## Finding the share of P replaced by S that gives TaNbP2 (Pmm2) a target lattice parameter b

Using PBEsol in VASP, we looked for the share of P replaced by S at which the lattice parameter b of TaNbP2 (Pmm2) equals 3.2920 Å to within 0.0030 Å. Runs are only possible at the following settings: 0, 6.25, 12.5 and 25 %.

The first run, at 6.25 %, gives 3.3115 Å.
That is above the target. To see which way the value moves, we also ran at 25 % and obtained 3.2857 Å.
Because the runs at 6.25 % and 25 % lie on either side of the target, we run at 12.5 % next and obtain 3.3007 Å.
The search ends without a setting that meets the tolerance. The target of 3.2920 Å lies between the results for the neighbouring settings 12.5 % and 25 %, but neither comes close enough. The nearer of the two is 25 %, with 3.2857 Å, and a straight line between the two results reaches the target at about 19.8 %.